At which strain along [001] under uniaxial stress does the transverse strain of Li2BiAsF12 (P-1) reach -0.06 %, within 0.01 %? Calculations with SevenNet-l3i5 in SevenNet answer this. Calculations are available only at the following settings: -1, -0.5, +0.5 and +1 %.

The first run, at -1 %, gives 0.14 %. It helps here to recall that a crystal that is stretched in one direction usually shrinks across it. The value obtained so far is too high, so the next run uses -0.5 %, on the side this indicates, and yields 0.07 %. The last two runs, joined by a straight line, point to roughly +0.43 %. At +0.5 %, the nearest available setting, the result is -0.06 %. This lies within the tolerance of the target, so the search ends after three runs.